I want to find the pressure at which Al4SbAsP2 (Pmm2) has a mean nearest-neighbour distance of 2.403 Å, to within 0.003 Å. The runs use PBEsol in GPAW. Runs are possible only at the following settings: 0, 1.5, 3 and 6 GPa.

First run: at 0 GPa, the value is 2.435 Å. The value so far is too high. Since pressure usually brings the atoms closer together, the next run moves to 1.5 GPa, which gives 2.419 Å. A straight line through the last two runs reaches the target at about 3.0 GPa. The nearest available setting is 3 GPa, which gives 2.405 Å. The target of 2.403 Å is now met within the tolerance, so the search ends after three runs.

Below is the full list of these runs, in the order in which they were run.

\begin{tabular}{lr}
\hline
pressure (GPa) & mean nearest-neighbour distance (Å) \\
\hline
0 & 2.435 \\
1.5 & 2.419 \\
3 & 2.405 \\
\hline
\end{tabular}